Among 11 crystals that contain indium, a crystal with a formation energy of −1.095 eV/atom, within 0.070 eV/atom, was sought. The formation energy was calculated for one candidate at a time with PBE in CP2K. The following table lists the known mean atomic mass of each candidate.

```
candidate,structure,mean atomic mass (u)
In4As2PN,Cm,82
Cs2InAuI6,P4/mmm,134
YScAlInN4,P2/m,41
GaInAs2,P4/mmm,84
AlInCu2W4O16,C2,53
CsInCl3,P6_3/mmc,71
Al2In6PN7,Cm,54
Y9Sc2InN12,C2/m,49
Al2InSbAs2,I-4m2,73
In4BAs2P3,R3m,71
GaInAs2,P3m1,84
```

Within crystals that contain indium, earlier results link a higher mean atomic mass to a higher formation energy in most cases. The candidates were chosen on this basis.

The search starts with GaInAs2 (P3m1), which gives −0.258 eV/atom.

To lower the result, a candidate with a lower mean atomic mass was selected: Al2In6PN7, with 54 u. It gives −0.147 eV/atom.

The result for Al2In6PN7 moved away from the target, contrary to the rule of thumb, so the mean atomic mass alone does not determine the outcome. The search was continued. Since the value exceeds the target, YScAlInN4 was taken next because of its lower mean atomic mass of 41 u. The result is −1.061 eV/atom.

The result matches the target of −1.095 eV/atom within the tolerance, so this is the crystal sought.